**The maximum zone-centre phonon frequency without LO shift across crystals of space group P6_3/mmc and the search for a target value**

Using PBE in VASP 6.6.1, we calculate the maximum zone-centre phonon frequency without LO shift of 11 crystals of space group P6_3/mmc one by one until one reaches 326 cm⁻¹ within 30 cm⁻¹. Each candidate already has a calculated volume per atom, shown in the table.

| candidate | volume per atom (Å³) |
|---|---|
| Na2Pt | 21.66 |
| Nb2SnC | 16.03 |
| CaGa2P2 | 21.44 |
| LiO | 8.29 |
| Pd2Si | 14.43 |
| Au | 17.96 |
| WMoN2 | 10.19 |
| Pd | 15.33 |
| LiAgF2 | 11.47 |
| La | 37.25 |
| BaReH9 | 10.53 |

Among crystals of space group P6_3/mmc, a larger volume per atom mostly goes with a lower maximum zone-centre phonon frequency without LO shift, according to earlier results. The search uses this to pick the next candidate.

We begin with Nb2SnC, which gives 626 cm⁻¹. The result exceeds the target. We therefore pick CaGa2P2, whose volume per atom is larger at 21.44 Å³, and obtain 315 cm⁻¹. With this result the search finds its crystal and stops after two runs.